# Finding the right maximum zone-centre phonon frequency without LO shift among crystals of two elements

The goal was to find, among 11 crystals of two elements, a crystal with a maximum zone-centre phonon frequency without LO shift of 497.02 cm⁻¹, give or take 2.00 cm⁻¹. Candidates were calculated one by one with Tersoff in LAMMPS 22 Jul 2025.

For each candidate, the mean nearest-neighbour distance was known from previous calculations. These values are collected in the following table.

<table>
<tr><th>candidate</th><th>mean nearest-neighbour distance (Å)</th></tr>
<tr><td>Si3Ge (Pmc2_1)</td><td>2.36</td></tr>
<tr><td>SiGe7 (P-4m2)</td><td>2.43</td></tr>
<tr><td>Si7Ge5 (P3m1)</td><td>2.38</td></tr>
<tr><td>Si3Ge (Imm2)</td><td>2.36</td></tr>
<tr><td>Si11Ge (Pmm2)</td><td>2.36</td></tr>
<tr><td>Si2Ge (C2/m)</td><td>2.37</td></tr>
<tr><td>Si3Ge (C2/m)</td><td>2.36</td></tr>
<tr><td>Si3Ge (Pmn2_1)</td><td>2.36</td></tr>
<tr><td>Si3Ge5 (Pmm2)</td><td>2.41</td></tr>
<tr><td>SiGe3 (R-3m)</td><td>2.42</td></tr>
<tr><td>SiGe3 (C2/m)</td><td>2.41</td></tr>
</table>

Earlier results for crystals of two elements showed that those with a larger mean nearest-neighbour distance mostly had a lower maximum zone-centre phonon frequency without LO shift, and this guided the choice. The search began with Si11Ge, which gave 533.13 cm⁻¹. That was too high, so the next candidate had a larger mean nearest-neighbour distance: Si3Ge5, with 2.41 Å. It gave 496.14 cm⁻¹. This was the crystal in question, since its value lay within the tolerance of the target.